**Dependence of the volume per atom of V2MoO8 (Cmm2) on the biaxial strain in the (001) plane and search for a target value**

For V2MoO8 (Cmm2), the biaxial strain in the (001) plane is sought at which a volume per atom of 12.80 Å³ is obtained, with a tolerance of 0.01 Å³. All runs were carried out with PBEsol in VASP. The settings accessible to the calculations are restricted to -1, 0, +1 and +2 %.

The initial run is performed at 0 % and gives 12.84 Å³. The last value was found to be too high. This points to the side of −1 %, because stretching a crystal usually gives it more volume, and a value of 12.80 Å³ was obtained with that setting. The search ends at −1 %, which gives 12.80 Å³ and thus meets the target after two runs.